# Searching among crystals that contain zirconium for a chosen density of states near the Fermi level

There are 9 crystals that contain zirconium to choose from, and the target is a density of states near the Fermi level of 0.847 states/eV per atom, within 0.020 states/eV per atom. Each candidate gets its own PBE calculation in Quantum ESPRESSO 7.5.

Previous calculations supply the volume per atom for all of the candidates, collected here.

| candidate | volume per atom (Å³) |
|---|---|
| ZrTa2NbN4 (P3m1) | 13.6 |
| Zr2CoP (P2_1/m) | 16.7 |
| ZrNbF6 (Fm-3m) | 18.3 |
| ZrTiN (Cmmm) | 14.3 |
| Zr2HfTiN2 (Amm2) | 15.1 |
| CaZrSi2Ge2 (Imm2) | 20.3 |
| ZrCo2Si6 (I4/mmm) | 14.9 |
| ZrWN2 (P-3m1) | 11.2 |
| ZrHfNb2N4 (Pmmm) | 11.3 |

Among crystals that contain zirconium, a larger volume per atom has mostly gone together with a higher density of states near the Fermi level in earlier results, and that pattern guides the search. The first candidate is ZrTiN, and its density of states near the Fermi level comes out as 0.542 states/eV per atom. Below the target, then. Next in line is ZrNbF6, chosen for its larger volume per atom of 18.3 Å³, and it gives 1.094 states/eV per atom. A straight line through the last two results puts the target at a volume per atom of about 16.5 Å³. Of the candidates left, Zr2CoP comes nearest (16.7 Å³), and it gives 0.836 states/eV per atom. This crystal fits, and the search ends here.